Which of 12 crystals of three elements has a minimum direct gap of 1.6 eV, within 0.2 eV? The minimum direct gap is calculated for one candidate at a time with HSE06@PBE in GPAW. The geometries come from an earlier relaxation with r2SCAN.

The candidates and their known mean atomic mass are as follows:

| candidate | structure | mean atomic mass (u) |
|---|---|---|
| ZnBe2F6 | C222 | 21.93 |
| Ag3SBr | R3 | 87.11 |
| ZrHfSe4 | P2_1/m | 97.60 |
| Cs4Au6S5 | P31m | 124.92 |
| InAlN2 | C2/m | 42.45 |
| Sn2SeO3 | R-3m | 60.73 |
| Si2CO6 | C222 | 18.24 |
| Cs5NaSe3 | P-62m | 102.72 |
| Mg2TeS | P3m1 | 52.07 |
| Mg3ZnS4 | C2/m | 33.32 |
| AgNbO3 | R-3 | 49.75 |
| GaInO3 | R-3 | 46.51 |

Among crystals of three elements, those with a higher mean atomic mass mostly have a smaller minimum direct gap. Earlier results show this. The search uses it. The first candidate is Sn2SeO3. Its minimum direct gap comes out at 2.7 eV. The result is above the target, so a crystal with a higher mean atomic mass comes next. This is Ag3SBr, with 87.11 u. Its result is 1.9 eV. A straight line through the last two results puts the target at a mean atomic mass of about 97.00 u. Of the candidates left, ZrHfSe4 is closest, at 97.60 u. It gives 1.5 eV. This crystal meets the target of 1.6 eV. The search stops here.